## Matching a required effective hole mass within crystals of three elements

Among 10 crystals of three elements, which one has an effective hole mass of 1.6 mₑ to within 0.1 mₑ? I find out by calculating candidates one by one with LDA, in CP2K. Before these calculations I relaxed the crystal structures with a different method, r2SCAN. From earlier calculations, the candidates have the band gaps shown here.

```
candidate,band gap (eV)
In2BN3 (P6_3mc),0.46
ZrSO (P4/nmm),0.77
Si4Ge5Sn (Cm),0.31
MgZn4O5 (I-4m2),0.96
Sc5Al3N8 (R-3m),0.30
Mg2ZnO3 (P-6m2),1.73
Zr2Al2O7 (C2/m),3.48
Sc4InN5 (Immm),0.50
Ga3InN4 (Cm),0.90
MgZnO2 (P-3m1),1.84
```

Among crystals of three elements, a larger band gap has mostly gone with a larger effective hole mass in earlier results. I let this guide which candidate to try.

For Si4Ge5Sn, the first candidate, the result is 0.1 mₑ. Too low. I therefore pick Zr2Al2O7, whose band gap is larger at 3.48 eV, and obtain 1.6 mₑ. This crystal fits 1.6 mₑ, and it ends the search after two runs.